Screening crystals of space group Cm for transverse speed of sound

Among 14 crystals of space group Cm, the one sought has a transverse speed of sound of 1.728 km/s, allowing 0.040 km/s. Its transverse speed of sound is obtained candidate by candidate with Stillinger-Weber in LAMMPS. Known values of mean atomic mass for all candidates are listed below.

| candidate | mean atomic mass (u) |
|---|---|
| Cd6Te5Se | 115.95 |
| Zn4Hg4Se3S5 | 91.32 |
| Zn3Cd5Te8 | 111.19 |
| Hg4Se3S | 133.92 |
| ZnHg5Te3Se3 | 140.67 |
| Cd5HgTe5S | 119.39 |
| Cd4HgTe2Se3 | 114.23 |
| ZnHg3Te2SeS | 129.17 |
| Hg5Te3Se2 | 154.37 |
| ZnHg2SeS2 | 101.61 |
| Cd4TeSeS2 | 90.04 |
| Zn4Cd2TeSe2S3 | 72.34 |
| Zn2Cd3HgSe6 | 95.20 |
| Cd3Hg3Te3SeS2 | 122.07 |

Within crystals of space group Cm, earlier results link a higher mean atomic mass to a lower transverse speed of sound in most cases, which guides the choice of candidates.

Starting with Zn3Cd5Te8 gives 1.872 km/s.

Too high a value calls for a higher mean atomic mass. The candidate Cd3Hg3Te3SeS2, with 122.07 u, is calculated next and gives 1.730 km/s.

Here the crystal that was looked for is found, and no further candidates are needed.